The volume per atom of AlGa2As2P (I-4m2) depends on the biaxial strain in the (100) plane. Using PBEsol+D3(BJ) in SIESTA, we search for the setting that brings it to 21.3 Å³, within 0.1 Å³. Each run must use one of the following settings: -3.6, -2.4, -1.2 and 0 %.

A first calculation is made at 0 %. The result is 21.7 Å³. The value obtained so far is too high. Since stretching a crystal usually gives it more volume, the next run uses -2.4 %, which gives 21.0 Å³. According to a straight line through the last two points, the target lies at roughly -1.4 %. At -1.2 %, the nearest available setting, the value is 21.3 Å³. Since this is within the tolerance, the search is complete.

A complete list of the runs, given in the order in which they were performed, appears in the table below.

```
strain (%)  volume per atom (Å³)
0                           21.7
-2.4                        21.0
-1.2                        21.3
```